The aim is a band gap of 2.38 eV (within 0.20 eV) among 14 crystals that contain aluminium. HSE06 calculations in VASP treat one candidate at a time. All structures had previously been relaxed at the PBE level.

For every candidate, mean atomic mass is known in advance:

| candidate | structure | mean atomic mass (u) |
|---|---|---|
| YAl3P4 | Cm | 37 |
| ScAl2BN4 | P3m1 | 21 |
| AlGa2N3 | P-3m1 | 35 |
| AlGa3O6 | R3 | 33 |
| AlAuAsCl | R3m | 84 |
| AlInAs2 | F-43m | 73 |
| AlGaWO6 | P-42_1m | 42 |
| AlFeF5 | Immm | 25 |
| Al5InP3N3 | P3m1 | 32 |
| Al3Sb2N | I-4m2 | 56 |
| AlInAs2 | R3m | 73 |
| YAl3N4 | Cmmm | 28 |
| Y3Sc2AlN6 | P3m1 | 39 |
| Al2In2SbAs2P | Pm | 73 |

Among crystals that contain aluminium, a higher mean atomic mass has mostly gone with a smaller band gap in earlier results. The choice of candidates follows this trend. We begin with AlGa3O6, obtaining 4.81 eV. Next is AlInAs2 (R3m), whose mean atomic mass of 73 u is higher. Its result is 1.16 eV. Following a straight line through the last two results points to a mean atomic mass of roughly 60 u. The nearest candidate, Al3Sb2N with 56 u, gives 0.00 eV. The result for Al3Sb2N moved away from the target, against the rule of thumb, so mean atomic mass is not the only factor. The search continues. Since the value is too low, AlGa2N3 is tried next, having a lower mean atomic mass of 35 u. It yields 2.77 eV. A higher mean atomic mass is needed, and Y3Sc2AlN6 (39 u) is calculated next, returning 1.14 eV. Next comes YAl3P4, whose mean atomic mass of 37 u is closest to the linear estimate of 36 u. Its result is 2.36 eV. Since this agrees with the target of 2.38 eV, the search ends with this crystal.